Matching a desired mean nearest-neighbour distance within crystals that contain silver

A mean nearest-neighbour distance of 2.107 Å, within 0.030 Å, was sought among 12 crystals that contain silver by calculating one candidate at a time with r2SCAN in GPAW 26.7.0.

Known values of mean atomic mass for the candidates are given in the table.

| candidate | mean atomic mass (u) |
|---|---|
| GaAg (CsCl type) | 89 |
| CdAg2SiS4 (I-42m) | 61 |
| AlAgTe2 (I-42d) | 98 |
| KAgI2 (P-3m1) | 100 |
| Na3Ag5Se4 (P-43m) | 77 |
| RbAgF3 (I4/mcm) | 50 |
| Cu3AgI4 (P-43m) | 101 |
| Al2AgAuO4 (P-6m2) | 53 |
| ZnAgF3 (Pnma) | 46 |
| Li3AgPd2H4 (Amm2) | 35 |
| Ni3Ag3Sn2 (Pm) | 92 |
| Ti2Cu3Ag (P3m1) | 66 |

Among crystals that contain silver, a higher mean atomic mass has been found in earlier results to go mostly with a larger mean nearest-neighbour distance, and the choice of candidates was guided accordingly.

A value of 2.673 Å was obtained for the first candidate, AlAgTe2.

A crystal with a lower mean atomic mass was needed after this high value, and Ti2Cu3Ag, at 66 u, was calculated, giving 2.658 Å.

The target having been exceeded, Li3AgPd2H4 was chosen for its lower mean atomic mass of 35 u. Its calculation gave 1.810 Å.

A straight line through the last two results places the target at a mean atomic mass of about 46 u. Of the remaining candidates, ZnAgF3 comes nearest (46 u), and it gave 2.102 Å.

The calculation for ZnAgF3 gave 2.102 Å, which satisfies the target of 2.107 Å, after four runs in total.